For Pt2SnPb7 (Cm), the strain normal to the plane is to be brought to 1.246 %, within 0.100 %, by choosing the biaxial strain in the (001) plane. Calculations with PET-OMAD-S in UPET at different settings settle the question. Here the available settings are -1, -0.5, +0.5 and +1 %, and results exist for no others.

At +0.5 %, the first run gives a value of -0.626 %.

The result up to now is too low. It is known that a crystal that is stretched in a plane usually gets thinner across it, so the setting should be changed in that sense, and we therefore try -0.5 %, obtaining 0.621 %.

A straight line through the last two runs reaches the target at about -1.00 %. The nearest available setting is -1 %, which gives 1.279 %.

The result agrees with 1.246 % to within the tolerance, and no further runs are needed.